Crystals of space group Pm: selection by transverse speed of sound

This entry seeks a crystal with a transverse speed of sound of 4.3 km/s, within 0.1 km/s, among 13 crystals of space group Pm. Each candidate is calculated in turn with r2SCAN, using VASP 6.6.1.

For all candidates the mean atomic mass is available in advance:

<table>
<tr><th>candidate</th><th>mean atomic mass (u)</th></tr>
<tr><td>Al4AsP3</td><td>34.47</td></tr>
<tr><td>Al3GaSb3As</td><td>73.86</td></tr>
<tr><td>GaAl3As4</td><td>56.29</td></tr>
<tr><td>Y3AlN4</td><td>43.72</td></tr>
<tr><td>Al3GaSbAs3</td><td>62.15</td></tr>
<tr><td>Si7Ge</td><td>33.65</td></tr>
<tr><td>AlIn3N4</td><td>53.43</td></tr>
<tr><td>Al3GaP4</td><td>34.32</td></tr>
<tr><td>Al3GaAs2P2</td><td>45.31</td></tr>
<tr><td>Al3GaSb4</td><td>79.71</td></tr>
<tr><td>In4AsP3</td><td>78.39</td></tr>
<tr><td>AlGaSbAs</td><td>73.35</td></tr>
<tr><td>Al3GaSb2As2</td><td>68.00</td></tr>
</table>

In earlier results for crystals of space group Pm, those with a higher mean atomic mass have mostly shown a lower transverse speed of sound. The search makes use of this.

For AlIn3N4, the first candidate, the transverse speed of sound comes out at 3.3 km/s. The value lies below the target, so Si7Ge, whose mean atomic mass of 33.65 u is lower, is calculated next, giving 5.0 km/s. From the last two results, a linear estimate suggests a mean atomic mass of about 41.79 u. The remaining candidate nearest to this is Y3AlN4 (43.72 u), giving 3.0 km/s. A linear estimate from the last two results places the target near a mean atomic mass of 37.17 u. The closest remaining candidate is Al4AsP3, at 34.47 u, which yields 4.2 km/s. This crystal meets the target within the tolerance and is the one sought, found after four runs.